At what biaxial strain in the (0001) plane does HfNb3WC5 (R3m) reach a volume per atom of 11.13 Å³, within 0.01 Å³? Calculations with PBEsol in VASP can answer that, as follows. Runs can be set up at -1, -0.5, 0, +0.5 and +1 %, but not at any setting other than these.

I started at -0.5 %, which gives 10.98 Å³. Here it helps to recall that stretching a crystal usually gives it more volume. The value is currently too low, so the next run uses +0.5 % and gives 11.13 Å³. This result is close enough to 11.13 Å³, and the search ends after two runs.